## Search over biaxial strain in the (001) plane for a set mean nearest-neighbour distance in MgZn3O4 (Cm)

Question: which biaxial strain in the (001) plane brings the mean nearest-neighbour distance of MgZn3O4 (Cm) to 1.994 Å, within 0.001 Å? Method: PW91 in SIESTA 5.4.2. Only 0, +1.5, +3 and +4.5 % can be used as settings.

First run: 2.003 Å at +1.5 %. The last result was too high. The choice of the next setting follows from the fact that stretching a crystal usually moves its atoms apart. That setting is 0 %. It yields 1.995 Å. That is within the allowed distance from 1.994 Å. The search is complete.